Our aim is a lattice parameter a of 3.5824 Å for HfTiTa2Si4 (Pmmm), within 0.0050 Å, by choosing the pressure. We find the right setting through PBEsol calculations done with VASP. For this question, results are available only for 0, 5, 10, 15 and 20 GPa.

We start with 15 GPa and obtain 3.5262 Å.

We know that pressure usually shortens the lattice parameters. With the current value too low, this points to 5 GPa as the next setting, and the run there gives 3.5801 Å. The run at 5 GPa gives 3.5801 Å, close enough to 3.5824 Å, and the search ends after two runs.